At which pressure does the lattice parameter c of Co2Ge (P6_3/mmc) come to 4.79 Å, within 0.01 Å? This was answered with PBEsol calculations in VASP. Runs were possible only at 0, 5, 10 and 20 GPa.

A first calculation at 0 GPa returned 4.93 Å. The last value came out too high. As pressure usually shortens the lattice parameters, the appropriate side was clear, and 10 GPa produced 4.85 Å.

The last two results, joined by a straight line, pointed to about 17.5 GPa. The nearest setting was 20 GPa, which gave 4.79 Å. The result fell inside the tolerance, so no further runs were made. The search took three runs.